The task here is to find the volume per atom at which Mo (fcc) has a pressure of -11.9 GPa, allowing 1.0 GPa either way. The calculations use PBEsol in the unnamed plane-wave code. I can only run the calculation at the following settings: 14.294, 14.557, 15.322, 15.534, 15.559, 16.159, 16.363 and 18.221 Å³.

The first run, at 15.559 Å³, gives -0.4 GPa.

My result is too high at this point. Since a smaller volume means a higher pressure, the next setting should be 16.159 Å³. It gives -9.0 GPa.

From the last two runs, a straight line suggests about 16.361 Å³. I take 16.363 Å³, the nearest available setting, which gives -12.0 GPa.

This is within the tolerance, so the search ends here.